We want to find, among 10 aluminium-doped crystals that contain phosphorus, one with a substitution energy of -0.6 eV give or take 0.1 eV. Each candidate is calculated in turn using UPET with PET-MAD-S 1.6.

Each candidate's change in volume per atom is known from previous calculations and is listed below.

| candidate | crystal structure | defect | change in volume (%) |
|---|---|---|---|
| Mg3AsP | Pmm2 | Al-doped, cell of 30 atoms | -0.725 |
| LiNi2P2 | I4/mmm | Al-doped, cell of 25 atoms | 0.358 |
| Ga2AsP | Cm | Al-doped, +2% biaxial strain in the (010) plane, cell of 32 atoms | 0.021 |
| Li4Zn4As3P | P-43m | Al-doped, cell of 24 atoms | 0.698 |
| ZnSnAsP | Pmm2 | Al-doped, cell of 32 atoms | 0.479 |
| Mg2SnPCl3 | P4/mmm | Al-doped, cell of 28 atoms | -3.273 |
| Mg2CdAsP | P3m1 | Al-doped, cell of 30 atoms | -0.827 |
| Li4Zn4AsP3 | P-43m | Al-doped, cell of 24 atoms | 0.431 |
| Nb2Cd3P4 | P-43m | Al-doped, cell of 36 atoms | -0.981 |
| ZnGeAsP | R3m | Al-doped, cell of 28 atoms | 0.707 |

Among aluminium-doped crystals that contain phosphorus, a larger change in volume per atom has mostly gone with a higher substitution energy in earlier results, and the search uses this to choose candidates.

For Al-doped Nb2Cd3P4, the first candidate, we get -0.8 eV.

Too low, so we pick a candidate with a larger change in volume per atom. Al-doped Mg3AsP has -0.725 % and gives 0.1 eV.

A linear estimate from the last two results points to a change in volume per atom of roughly -0.924 %. We take Al-doped Mg2CdAsP, at -0.827 % the nearest one left, and obtain -0.6 eV.

That matches -0.6 eV within the tolerance, so this crystal is the one, found after three runs.